The question was which of 12 crystals of space group Pmm2 had a lattice thermal conductivity at 300 K of 13.8 W/(m K), within 1.0 W/(m K). We calculated the lattice thermal conductivity at 300 K one candidate at a time, with PBEsol in the unnamed code. The table below lists the known mean atomic mass of each candidate.

| candidate | mean atomic mass (u) |
|---|---|
| Al3GaAsP3 | 39.8 |
| Al3InP4 | 40.0 |
| Ga6Sb5P | 88.2 |
| BaTi2PbO6 | 53.6 |
| Al3InAsP3 | 45.5 |
| Al3InSb4 | 85.4 |
| CdHgSeS | 106.0 |
| Al3InN4 | 31.5 |
| MgCdSeS | 61.9 |
| Hg4SeS3 | 122.2 |
| Zn3CdS4 | 54.6 |
| Al3InAs4 | 61.9 |

We relied on a trend seen in crystals of space group Pmm2. Where the mean atomic mass was higher, the lattice thermal conductivity at 300 K was mostly lower. The next candidate was picked on that basis. We started with Al3InN4. It gave 78.7 W/(m K). This was too high. We picked Hg4SeS3, with a higher mean atomic mass of 122.2 u. The result was 1.0 W/(m K). From the last two results, a straight line pointed to a mean atomic mass near 107.3 u. We took CdHgSeS, whose mean atomic mass was 106.0 u. It gave 1.7 W/(m K). That was too low. So a crystal with a lower mean atomic mass came next: Al3InSb4, with 85.4 u. It gave 15.3 W/(m K). Fitting a straight line to the last two results gave a mean atomic mass of about 87.7 u. The next run was on Ga6Sb5P, with 88.2 u. The value was 14.1 W/(m K). That result lay within the tolerance. This was the crystal looked for, found after five runs.